Which biaxial strain in the (10-10) plane brings Ga5BAs6 (P3m1) to the wanted density

You wanted to know at which biaxial strain in the (10-10) plane Ga5BAs6 (P3m1) has a density of 5.22 g/cm³, to within 0.02 g/cm³. I ran SevenNet-l3i5 in SevenNet 0.13.0 at several settings to find out. Runs are possible at -3, -1.5, 0, +1.5 and +3 % and at no setting in between.

I started at +3 %, which gave 4.90 g/cm³.

With the current value too low, and given that stretching a crystal usually lowers its density, the sensible next step was +1.5 %. It produced 4.99 g/cm³.

Drawing a straight line through the last two results puts the target near -2.3 %, so I went to the closest setting, -3 %, and got 5.23 g/cm³.

This lands close enough to the target of 5.22 g/cm³, and the search ended after three runs.